This search looks for the biaxial strain in the (001) plane that brings the volume per atom of PtSn4 (Ccce) to 23.255 Å³ (tolerance 0.060 Å³). Calculations use PET-MAD-S 1.6 in UPET. The available settings are limited to -3.6, -2.4, -1.2 and 0 %, and the answer must be sought among these.

At 0 % the first run comes out at 24.027 Å³. With the value too high and knowing that stretching a crystal usually gives it more volume, we step over to −2.4 %. That run gives 23.288 Å³. This falls within the tolerance of the target, and the search ends after two runs.